Setting strain along [110] under uniaxial stress for a target minimum direct gap in SrLiGaP2 (I-4m2)

Which strain along [110] under uniaxial stress gives SrLiGaP2 (I-4m2) a minimum direct gap of 1.22 eV? The tolerance is 0.01 eV. Runs with r2SCAN+D3(BJ) in GPAW settle this. Relaxation of the structures was done separately, with PBEsol. Each run must use one of the settings -2, -1, 0, +1 and +2 %.

A first calculation at 0 % yields 1.19 eV.

The result is too low. A second point is needed to find the direction. At +2 % the value is 1.15 eV.

The step led away from the target. The next run is at -1 %. It gives 1.22 eV.

The result matches the target of 1.22 eV within the tolerance. The search stops after three runs.

The following table records each run described above, from first to last.

| strain (%) | minimum direct gap (eV) |
|---|---|
| 0 | 1.19 |
| 2 | 1.15 |
| -1 | 1.22 |